### How the share of Au replaced by Cd was adjusted to set the lattice parameter a of LiAuSn (P6_3/mmc)

The task was to find the share of Au replaced by Cd that brought the lattice parameter a of LiAuSn (P6_3/mmc) to 4.7023 Å, within 0.0020 Å. Each run was a PET-OMAD-S calculation done in UPET 0.3.1. We restricted ourselves to 0, 8.33, 16.67 and 25 %, because no calculations could be carried out at any other setting.

We began with a run at 16.67 %, which gave 4.7182 Å. That was too high. To learn which way the value changed, we ran a second calculation at 25 %, which gave 4.7211 Å. We had stepped the wrong way. A run on the other side, at 0 %, gave 4.6891 Å. Using a linear estimate from the last two runs, we expected the target at about 10.3 %. The run at 8.33 %, the nearest available setting, gave 4.7024 Å. This was within the tolerance, so the search stopped here.